Find one of 8 crystals that contain lead whose minimum direct gap is 2.6 eV, within 0.1 eV. You compute the candidates one after another using TASK in VASP. Before these calculations, another method, r2SCAN, relaxed the structures.

The table gives the mean atomic mass, already known, for every candidate.

```json
[
  {"candidate": "Hf3PbO8", "structure": "Immm", "mean atomic mass (u)": 73},
  {"candidate": "Nb6PbO16", "structure": "Amm2", "mean atomic mass (u)": 44},
  {"candidate": "PbTiO3", "structure": "P2_1/m", "mean atomic mass (u)": 61},
  {"candidate": "ZrTiPb2O6", "structure": "P4/mmm", "mean atomic mass (u)": 65},
  {"candidate": "Pb3TeSe2", "structure": "C2/c", "mean atomic mass (u)": 151},
  {"candidate": "MgPb2Se2S", "structure": "P3m1", "mean atomic mass (u)": 105},
  {"candidate": "MgCdPb2P4", "structure": "I-4", "mean atomic mass (u)": 84},
  {"candidate": "PbSe2", "structure": "I4/mcm", "mean atomic mass (u)": 122}
]
```

Past results for crystals that contain lead guide the search. In these crystals a higher mean atomic mass mostly means a smaller minimum direct gap. The first candidate is MgPb2Se2S, and its minimum direct gap comes out as 2.0 eV. Too low, so you choose Hf3PbO8, whose mean atomic mass is lower at 73 u. The calculation gives 2.4 eV. A straight line through the two latest results reaches the target at a mean atomic mass of about 57 u. The best match left is PbTiO3 (61 u), and it yields 3.9 eV. From a linear estimate, the target sits at a mean atomic mass of about 71 u. ZrTiPb2O6, with 65 u, is the nearest candidate left and gives 2.6 eV. That matches the target of 2.6 eV, and the search ends after four runs.